We have 9 crystals that contain copper and want the one with a formation energy of -0.29 eV/atom, allowing 0.01 eV/atom. The formation energy is calculated with PBE in Quantum ESPRESSO for one candidate at a time. Before starting, here is the mean atomic mass of every candidate:

| candidate | structure | mean atomic mass (u) |
|---|---|---|
| CuAu | C2/m | 130.3 |
| InCu3AgBi | P-6m2 | 103.7 |
| LaCuAg | P-6m2 | 103.4 |
| RbScCuN2 | P-4m2 | 44.4 |
| Al3InNi2Cu2 | I4mm | 55.0 |
| CuSe | P4_2/mmc | 71.3 |
| TaCo2Cu | P4/mmm | 90.6 |
| InCu2Sb | P-6m2 | 90.9 |
| CuSe2 | Pnnm | 73.8 |

Earlier results for crystals that contain copper show that those with a higher mean atomic mass mostly have a higher formation energy. We use this to guide the choice. We start with TaCo2Cu. Its formation energy is -0.07 eV/atom. That is too high, so the next candidate should have a lower mean atomic mass: Al3InNi2Cu2, with 55.0 u. It gives -0.29 eV/atom. That meets the target of -0.29 eV/atom within the tolerance, so this is the crystal we wanted.